# Fermi velocity of LiGa2Pd (Heusler) as a function of biaxial strain in the (001) plane

For LiGa2Pd (Heusler), the Fermi velocity depends on the biaxial strain in the (001) plane. Using PBEsol in VASP, we search for the biaxial strain in the (001) plane that gives 10.267 ×10⁵ m/s, within 0.020 ×10⁵ m/s. Consider only 0, +0.8, +1.6 and +2.4 %, since runs at any other setting are not possible here.

We begin at 0 % and obtain 10.558 ×10⁵ m/s. At the outermost setting the value is too high. The remaining candidates all lie on one side, and the next is +0.8 %. This run gives 10.418 ×10⁵ m/s.

Drawing a straight line through the last two results puts the target near +1.66 %. The closest setting available is +1.6 %. It gives 10.264 ×10⁵ m/s. The result is within the tolerance of the target value, so no further run is needed. The search took three runs.